The target was a volume per atom of 10.75 Å³ for Hf2WMoN4 (C2/m), with a tolerance of 0.01 Å³, and the setting to find was the pressure. All runs used PBE in CP2K. The calculations could only be run at 0, 1.5, 3 and 4.5 GPa.

At 0 GPa, the first result was 10.90 Å³. Since pressure lowers the volume per atom and the current value was too high, the next run went to 3 GPa. That run gave 10.79 Å³. A linear estimate from the previous two points gave about 4.1 GPa. I ran the nearest available setting, 4.5 GPa, which gave 10.74 Å³. That matched the target of 10.75 Å³ within the tolerance, so I stopped.